Here the biaxial strain in the (0001) plane is varied until the band gap of AlN (wurtzite) lies within 0.040 eV of 3.179 eV. Every run uses PBEsol and the program GPAW. The settings at which a run can be made are 0, +1.5, +3 and +4.5 %, and none besides.

A first calculation at 0 % yields 4.063 eV. The opening run, at an extreme setting, gave too high a value. That leaves settings on a single side. Next is +3 %, with a result of 3.458 eV.

The straight line through the last pair of points crosses the target at about +4.4 %, so the next run is at +4.5 %, the nearest setting. It yields 3.174 eV. We are within the tolerance, so the search is complete.

All of the calculations discussed so far are summarised below, in the order in which they were made.

| strain (%) | band gap (eV) |
|---|---|
| 0 | 4.063 |
| 3 | 3.458 |
| 4.5 | 3.174 |